Calculations with PBEsol in VASP were used to determine the pressure at which TiAl6Ni (C2/m) attains a lattice parameter a of 8.8900 Å, within 0.0100 Å. Only the settings 0, 2.5, 5 and 10 GPa are accessible in the present set of runs.

The first run, at 0 GPa, gives 9.0348 Å. At this stage the result was too high. It is known that pressure usually shortens the lattice parameters, so 2.5 GPa was chosen next, giving 8.9587 Å. A straight line through the last two runs reaches the target at about 4.8 GPa. The nearest available setting, 5 GPa, gives 8.8913 Å. The result agrees with the target of 8.8900 Å within the tolerance, so the search stopped here.